## Matching a required band gap among crystals of four elements

The search is for a crystal among 13 crystals of four elements whose band gap is 1.120 eV, within 0.200 eV. Candidates are calculated one at a time with HSE06@PBE in GPAW. Before these calculations, the structures were relaxed with r2SCAN. For all candidates, the mean atomic mass is known beforehand. It is listed below.

```
candidate	mean atomic mass (u)
AlIn2As2P (Imm2)	73
GaInAsP (Cm)	73
LaAl4Bi3O12 (Im-3m)	53
La2YAlO6 (P4/mmm)	49
KTeCN (Pbcm)	48
CaSbAsO6 (P312)	37
Ba2LiReO6 (Fm-3m)	56
CsPbBrCl2 (P4/mmm)	98
Ba2MgSO6 (Fm-3m)	43
NaTeHO4 (P2_1/c)	31
Mg3Zn4HgS8 (R3m)	49
LaYNb2O8 (P2)	45
MgCd2Te2Se (Cm)	97
```

Among crystals of four elements, a higher mean atomic mass has mostly gone together with a smaller band gap in earlier results, and the choice of candidates follows this trend. First, NaTeHO4 is calculated. Its band gap comes out as 4.254 eV. To bring the value down, a crystal with a higher mean atomic mass is needed. AlIn2As2P, with 73 u, gives 1.256 eV. It is thus the crystal that was looked for.